On the Young's modulus of crystals that contain zinc and the choice of a crystal with a set value

The question is which of 10 crystals that contain zinc has a Young's modulus of 154.8 GPa, within 4.0 GPa. The Young's modulus is calculated with MACE-MPA-0 in MACE 0.3.16, one candidate at a time. The formation energy of each candidate is known from earlier calculations and is listed in the following table.

<table>
<tr><th>candidate</th><th>structure</th><th>formation energy (eV/atom)</th></tr>
<tr><td>MgZn4S5</td><td>I-4m2</td><td>-0.9319</td></tr>
<tr><td>Mg2Zn5CdO8</td><td>P1</td><td>-1.8078</td></tr>
<tr><td>Zn6CuO7</td><td>R3m</td><td>-1.4133</td></tr>
<tr><td>Mg2Zn2GeSn3O12</td><td>R3</td><td>-1.9525</td></tr>
<tr><td>MgZn6CdO8</td><td>Cm</td><td>-1.6554</td></tr>
<tr><td>ZnPt5Si</td><td>P4/mmm</td><td>-0.5099</td></tr>
<tr><td>MgZnSnO4</td><td>Imma</td><td>-1.9773</td></tr>
<tr><td>Zn4BeSe5</td><td>I-4</td><td>-0.7347</td></tr>
<tr><td>ZnCd2HgTe4</td><td>Pm</td><td>-0.4090</td></tr>
<tr><td>Zn4AlGaO7</td><td>P6_3/mmc</td><td>-1.9329</td></tr>
</table>

For crystals that contain zinc, earlier calculations indicate that the Young's modulus is mostly lower where the formation energy is higher. The search made use of this.

A calculation for Zn6CuO7, the first candidate, yields 96.3 GPa. Too low a value calls for a lower formation energy, so MgZnSnO4, with -1.9773 eV/atom, follows and gives 156.0 GPa. This crystal is therefore the one that was sought, and the search ended there.